The aim here is to find the strain along [010] under uniaxial stress at which BaCaTi2O6 (Pmm2) has a band gap of 2.308 eV, within 0.006 eV, using r2SCAN calculations in VASP. The workflow supports runs at the following settings only: 0, +1.5, +3 and +4.5 %.

A first calculation at 0 % returns 2.389 eV. The first run used a setting at the end of the available range, and its result was too high. Only settings on one side therefore remain, and the next to try is +1.5 %, which gives 2.349 eV.

The last two runs, joined by a straight line, point to about +3.0 %. Running at the nearest available setting, +3 %, gives 2.309 eV. This meets the target of 2.308 eV within the tolerance, which concludes the search.